# Worked example: searching crystals of space group Cmmm that contain molybdenum for a target formation energy

Let us find, among 11 crystals of space group Cmmm that contain molybdenum, one whose formation energy is 0.104 eV/atom within 0.020 eV/atom. We calculate the candidates one by one with PBE in Quantum ESPRESSO. We start from the mean nearest-neighbour distance of the candidates, which earlier calculations provide:

```
candidate  mean nearest-neighbour distance (Å)
NbMoSi4                                  2.662
HfMo                                     2.792
Mo8N5                                    2.122
TiMo                                     2.679
MoSi                                     2.532
MnMoO4                                   1.959
HfMo3N4                                  2.183
W5Mo                                     2.749
AgMo                                     2.661
MnMo                                     2.586
WMo                                      2.738
```

To choose the next candidate, we use a trend from earlier results for crystals of space group Cmmm that contain molybdenum: where the mean nearest-neighbour distance is larger, the formation energy is mostly higher too. As a first try we take WMo. The calculated formation energy is 0.004 eV/atom. Being below the target, the result points to a larger mean nearest-neighbour distance. For HfMo (mean nearest-neighbour distance 2.792 Å), the calculation gave 0.096 eV/atom. That matches the target of 0.104 eV/atom, so the search ends with this crystal.